**Finding a crystal with a target substitution energy among point defects in crystals that contain gallium**

Suppose we need a substitution energy of 1.24 eV, within 0.07 eV, and have 10 point defects in crystals that contain gallium to choose from. Using PET-OMat-S+D3(BJ) in UPET, we calculate the substitution energy of one candidate after another.

Each candidate's change in volume per atom is known from earlier calculations and is shown below.

| candidate | crystal structure | defect | change in volume (%) |
|---|---|---|---|
| GaN | zinc blende | Ag-doped, cell of 32 atoms | 1.998 |
| GaInSeS | R3m | Cd-doped, cell of 28 atoms | −0.597 |
| Al3Ga5Se4S4 | P3m1 | P-doped, cell of 48 atoms | −0.057 |
| GaInSb2 | P1 | Te-doped, cell of 36 atoms | 0.655 |
| GaInSe2 | P3m1 | Zn-doped, cell of 32 atoms | −0.401 |
| Ga4TeSe2S | P3m1 | Bi-doped, cell of 32 atoms | −0.204 |
| Ga3InSe4 | P3m1 | Pb-doped, cell of 32 atoms | 1.964 |
| GaInAsP | P3m1 | Zn-doped, cell of 36 atoms | −1.477 |
| Ga3InSe3S | P3m1 | Pb-doped, cell of 32 atoms | 1.003 |
| AlGaIn2Se3S | P3m1 | Ge-doped, cell of 32 atoms | 1.378 |

Among point defects in crystals that contain gallium, a larger change in volume per atom mostly goes with a higher substitution energy, according to earlier results. This helps us choose.

First comes Te-doped GaInSb2: −0.23 eV.

That is too low, so the next crystal should have a larger change in volume per atom: Pb-doped Ga3InSe4, with 1.964 %. It gives 1.32 eV.

This lies above the target. A crystal with a smaller change in volume per atom comes next, namely Ge-doped AlGaIn2Se3S (1.378 %), and the result is 1.59 eV.

This is a step in the wrong direction: Ge-doped AlGaIn2Se3S breaks the rule of thumb. More than change in volume per atom matters here, and we keep looking. Since the value is too high, the next candidate has a smaller change in volume per atom: Pb-doped Ga3InSe3S with 1.003 %, giving 1.29 eV.

This is the crystal we were looking for.